## Control of mean nearest-neighbour distance in ScCu2 (I4/mmm) by pressure

Problem: determine the pressure that gives ScCu2 (I4/mmm) a mean nearest-neighbour distance of 2.6471 Å ± 0.0040 Å. Method: PBEsol, as run in GPAW. Only the settings 0, 5, 10 and 15 GPa can be computed.

The first run, at 5 GPa, gives 2.6114 Å. Result so far: too low. Physical basis for the next step: pressure usually brings the atoms closer together. Next setting: 0 GPa, giving 2.6469 Å. This meets the target of 2.6471 Å within the tolerance. The search is complete.